The question for this entry: at which share of Ge replaced by Pt does the gap between filled and empty levels of GeSe (Pnma) reach 1.019 eV, within 0.050 eV? We answer it with r2SCAN+rVV10 calculations in the unnamed code. Calculations can be done at 0, 6.25, 12.5 and 25 %, and at no other setting.

A first calculation at 12.5 % yields 0.555 eV.

Below target. To learn which way the value moves, we run at 25 % as well and obtain 0.000 eV.

Fitting a straight line to the last two runs gives an estimate of about 2.0 %. We take 0 %, as close as we can get, and obtain 1.021 eV.

That is within the tolerance, so the search ends here.